The aim is a lattice parameter a of 3.16 Å for ZrB2 (P6/mmm), within 0.01 Å, and the setting to vary is the share of Zr replaced by Al. Each run is a PBEsol calculation in VASP 6.6.1. The runs I have available cover 0, 33.3, 66.7 and 100 % and nothing in between.

To start, I take 100 % and get 3.00 Å. Since the first run sat at the edge of the range and fell short, I can only move in one direction. I take 66.7 % and obtain 3.02 Å. That moved in the right direction, though not far enough. The next run is at 0 %, further on, and gives 3.16 Å. That meets the target 3.16 Å within the tolerance, and I stop.